Which of these 8 crystals of space group Cmm2 that contain sulfur has a formation energy of −1.039 eV/atom, within 0.050 eV/atom? The formation energy is calculated for one candidate at a time with PET-MAD-S 1.6 in UPET 0.3.1.

We have the volume per atom for all candidates from earlier calculations. They are listed here.

\begin{tabular}{lr}
\hline
candidate & volume per atom (Å³) \\
\hline
ZnCd3Te2S2 & 28.4 \\
YScAg2S4 & 20.6 \\
Zn3Cd3C2S2 & 17.5 \\
Cu3AsSe2S2 & 19.7 \\
NbCu3Se2S2 & 21.7 \\
Mg5Cd3S8 & 23.7 \\
Mg3ZnSe2S2 & 23.6 \\
TaCu3Se2S2 & 21.8 \\
\hline
\end{tabular}

Earlier results for crystals of space group Cmm2 that contain sulfur show that those with a larger volume per atom mostly have a lower formation energy. We use this to choose the next candidate.

For YScAg2S4, the first candidate, the calculation gives −1.511 eV/atom. Since the result is too low, we turn to Zn3Cd3C2S2, which has a smaller volume per atom (17.5 Å³). It gives 0.205 eV/atom. Drawing a straight line through the last two results, the target should lie near a volume per atom of 19.7 Å³. The closest remaining candidate is Cu3AsSe2S2 (19.7 Å³), which gave −0.046 eV/atom. The search stops here without a match. Going by the results so far and the rule behind the search, the crystal we want should have a volume per atom between 19.7 Å³ and 20.6 Å³, but none of the untried candidates falls in that range. The closest result was for YScAg2S4, at −1.511 eV/atom.